At which pressure does the effective hole mass of SrBi2O6 (P-31m) reach 4.046 mₑ, within 0.030 mₑ? Calculations with HSE06 in VASP 6.6.1 answer this. The available settings are limited to 0, 2.5, 5 and 7.5 GPa.

The search starts at 0 GPa, which gives 4.484 mₑ. With the extreme setting, the first result was too high. The search therefore continued on the one remaining side with 5 GPa, which gave 4.052 mₑ. This lies within the tolerance of the target, so the search ends.